Search over strain along [0001] under uniaxial stress for VGaC2 (P3m1). Target mean nearest-neighbour distance: 1.9489 Å within 0.0007 Å. Each run is a SevenNet-l3i5 calculation in SevenNet. The available settings are 0, +1.5, +3 and +4.5 %. No others can be run.

Starting point: 0 %. Result: 1.9567 Å.

Run one was at an extreme setting. The value was above the target. Only one direction is left to search. +1.5 % was tried next. Result: 1.9527 Å.

By a straight line through the last two results, the target lies near +2.9 %. +3 % is the closest setting available. It yields 1.9484 Å.

The value is within the tolerance. The target was 1.9489 Å. Runs made: three runs.

Here are the runs, in the order in which they were done.

```
strain (%),mean nearest-neighbour distance (Å)
0,1.9567
1.5,1.9527
3,1.9484
```